### Searching crystals that contain gallium for a target bulk modulus

Calculations with PBEsol in the unnamed code are run on one candidate at a time to find which of 11 crystals that contain gallium has a bulk modulus of 213 GPa, within 6 GPa.

Earlier calculations give the formation energy of each candidate, and these values are listed in the following table.

\begin{tabular}{lr}
\hline
candidate & formation energy (eV/atom) \\
\hline
GaBP2 (P3m1) & -0.160 \\
Zr2Ga6C (Fm-3m) & 0.061 \\
Al2GaB3N6 (P3m1) & -0.874 \\
Ga4SbAs2P (Cm) & -0.254 \\
GaIn2AsP2 (Cc) & -0.250 \\
Al2Ga3Sb4As (Imm2) & -0.143 \\
Ga2InN3 (I-4m2) & -0.343 \\
Al2GaB2As5 (Imm2) & -0.084 \\
AlGaIn4N6 (P3m1) & -0.259 \\
TiGa2Ag (P-6m2) & -0.244 \\
La2AlGaO6 (C2/m) & -3.082 \\
\hline
\end{tabular}

Earlier results for crystals that contain gallium show that those with a higher formation energy mostly have a lower bulk modulus, and this guided the choice of candidates.

A first calculation, for Al2GaB2As5, returns 90 GPa. Since the value lies below the target, the search moves to a lower formation energy and takes Al2GaB3N6 (−0.874 eV/atom), which yields 251 GPa. Drawing a straight line through the two most recent results places the target near a formation energy of −0.688 eV/atom. The nearest remaining candidate is Ga2InN3 (−0.343 eV/atom), which yields 168 GPa. The search ended after three runs without a match. Taken together, the results so far and the rule that guided the search point to a crystal with a formation energy between −0.874 eV/atom and −0.343 eV/atom, but none of the untried candidates falls in that range. The closest result was that of Al2GaB3N6, at 251 GPa.